**Crystals that contain chromium: locating a target quasiparticle mass enhancement**

Problem: find one of 15 crystals that contain chromium with a quasiparticle mass enhancement of 1.929, allowing 0.040. Calculations use PBEsol+DMFT in w2dynamics, one candidate at a time. The geometries used here come from an earlier relaxation with PBEsol. The DMFT results are for the paramagnetic state at 600 K. The table lists the maximum lasting d-shell moment of every candidate, taken from earlier calculations.

```
candidate,structure,max. lasting moment of a d shell (μB)
Hf8Cr,I4/mmm,0.815
Ti8Cr,I4/mmm,0.344
CrNi5,Cmmm,1.640
Cr3P4,Immm,0.381
Cr5Fe,Cmmm,1.106
Cr3Pt,Pm-3n,0.552
MnCr5,Cmmm,0.354
CrB,I4_1/amd,0.160
CrPt2W5,P-4m2,0.889
Cr3Pt2W3,R32,0.739
Mn8Cr,I4/mmm,1.074
CrRh3,Cu3Au type,1.630
CrB2,P6/mmm,0.824
MnCrB2,P2/c,0.656
V8Cr,I4/mmm,0.272
```

The choice is guided by a trend seen in earlier results for crystals that contain chromium: a larger maximum lasting d-shell moment mostly comes with a larger quasiparticle mass enhancement. The first candidate is Cr3Pt2W3. Its quasiparticle mass enhancement comes out as 1.572. The result is below target, so a larger maximum lasting d-shell moment is called for. Cr5Fe has 1.106 μB and comes out at 1.926. The result meets the target of 1.929, so this is the crystal that was looked for.